Goal of this search: a band gap of 1.392 eV for Al4SbAs3 (R3m), with a tolerance of 0.020 eV. The setting varied is pressure. Calculations use r2SCANh in VASP. The geometry was not relaxed here. That step used PBE beforehand. For this search, the available settings are 0, 2, 4 and 8 GPa. Values in between cannot be calculated.

At 0 GPa, the first run gives 1.488 eV. Because the first run sat at the end of the range and came out too high, only one side can be searched. 2 GPa is tried next. It yields 1.390 eV. Close enough. The target of 1.392 eV is reached, and the search ends after two runs. Exactly 1.392 eV lies at about 1.96 GPa, interpolated between runs.